For WMo2TeO12 (I4mm), the biaxial strain in the (001) plane giving a density of 4.96 g/cm³ (within 0.01 g/cm³) is determined by a series of PBE runs in VASP. No settings other than 0, +1, +2 and +3 % were considered in the runs.

A first run at +1 % gives 5.05 g/cm³.

So far the value is too high. +3 % is tried next, since stretching a crystal usually lowers its density. It gives 4.88 g/cm³.

A linear estimate from the last two runs places the target at about +2.1 %, so the nearest available setting, +2 %, is used. It gives 4.96 g/cm³.

This result lies within the tolerance, so no further runs are made.